Here the uniaxial stress of Mg2Zn3Cd3O8 (P3m1) should come out at -2.124 GPa, within 0.300 GPa. The unknown is the strain along [0001] under uniaxial stress. We search for it with LDA runs in SIESTA. Runs are only possible at -2.4, -1.2, +1.2 and +2.4 %.

Run one, at -1.2 %, returns -1.174 GPa. So far the value is too high. Since more stretching needs more tensile stress, the search moves to -2.4 %. The result is -2.131 GPa. The result falls within the tolerance. No further runs are needed.